## Finding the biaxial strain in the (0001) plane that gives ZrPCl (P3m1) a chosen strain normal to the plane

Calculations with r2SCAN+rVV10 in VASP 6.6.1 determine the biaxial strain in the (0001) plane that brings the strain normal to the plane of ZrPCl (P3m1) to -1.17 % within 0.10 %. The available settings are limited to -2.4, -1.2, +1.2 and +2.4 %.

Run 1 at +1.2 %: -0.61 %. Current value: too high. Because a crystal that is stretched in a plane usually gets thinner across it, the search moves to +2.4 % and obtains -1.22 %. The search is complete after two runs, as this result lies within tolerance.